A worked example: pressure and the change in volume per atom of CoNi2Si6 (I4/mmm)

For CoNi2Si6 (I4/mmm), we look for the pressure that gives a change in volume per atom of −3.6 % (within 0.1 %). Calculations with CHGNet 0.3.0 in the chgnet package will tell us. The answer must come from the settings we can actually run. Those are 1.5, 3, 4.5 and 6 GPa, and only those.

The first run is at 3 GPa. It gives −1.8 %. The result lies above the target. One run gives no direction, so we test 1.5 GPa. That gives −0.9 %. Draw a straight line through the last two runs. It reaches the target at about 6.0 GPa. The nearest available setting is 6 GPa. It gives −3.6 %. That meets the tolerance. No further runs are needed.